The search is for a crystal among 10 crystals of space group R-3 whose band gap is 6.660 eV within 0.200 eV. Calculations with HSE06 in VASP 6.6.1 are done for one candidate at a time. The structures used were not relaxed with the present method but had been relaxed earlier with PBEsol.

Values of mean atomic mass are known in advance for all candidates and are shown below.

\begin{tabular}{lr}
\hline
candidate & mean atomic mass (u) \\
\hline
Ti3VS6 & 38.7 \\
KAsF6 & 28.5 \\
LiSbO3 & 35.3 \\
Na2MoSnO6 & 35.7 \\
ScGaBi2O6 & 62.9 \\
LiNbCl6 & 39.1 \\
La2CrFeO6 & 48.2 \\
AlGaF6 & 26.3 \\
Ti3SnO8 & 32.5 \\
TiZnO3 & 32.2 \\
\hline
\end{tabular}

Earlier results for crystals of space group R-3 indicate that those with a higher mean atomic mass mostly have a smaller band gap, and the choice was guided by this.

Starting with TiZnO3, a value of 4.749 eV is found. The value is too low. A candidate with a lower mean atomic mass, AlGaF6 at 26.3 u, was calculated next and yields 8.720 eV. The linear estimate based on the last two points gives a mean atomic mass of about 29.4 u. Among the candidates not yet calculated, KAsF6 is closest at 28.5 u. It gives 7.606 eV. No crystal meeting the criterion was identified in three runs. The required mean atomic mass is estimated to lie between 28.5 u and 32.2 u, judging from the results obtained and the rule followed in the search. None of the candidates not yet computed has a value in that range. The best result was recorded for KAsF6: 7.606 eV.